Which of 10 crystals that contain tungsten has a mean nearest-neighbour distance of 2.5181 Å, to within 0.0200 Å? We calculate the mean nearest-neighbour distance with AM05 in SIESTA 5.4.2, one candidate at a time.

The mean atomic mass is already known for every candidate and is listed below.

```
candidate  structure  mean atomic mass (u)
WMoN2       P6_3/mmc                 76.95
WSi2          P6/mmm                 80.00
HfTiWMoO8         Pm                 52.84
HfWSi           I4mm                130.14
V2W3C2N3          Pm                 71.94
AgW3            P2/m                164.85
AgW             Cmmm                145.86
AlWS4           Cmmm                 56.51
WMo3N4        P6_3mc                 65.96
TiW           P4/mmm                115.85
```

Among crystals that contain tungsten, a higher mean atomic mass has mostly gone together with a larger mean nearest-neighbour distance in earlier results, and we use this to choose.

We calculate AgW first and obtain 2.6673 Å.

To bring the value down, we pick HfWSi, whose mean atomic mass of 130.14 u is lower. This yields 2.6917 Å.

The result for HfWSi moved away from the target, against the rule of thumb, so the mean atomic mass is evidently not all that counts. We continue the search. To bring the value down, we pick TiW, whose mean atomic mass of 115.85 u is lower. This yields 2.6485 Å.

Fitting a straight line to the last two results gives a mean atomic mass of about 72.72 u for the target. The best match left is V2W3C2N3, with 71.94 u, and it gives 2.1225 Å.

The value is below the target, so we turn to a crystal with a higher mean atomic mass. For WSi2, at 80.00 u, the result is 2.5128 Å.

This result is within the tolerance of the target value, so the search stops, having needed five runs.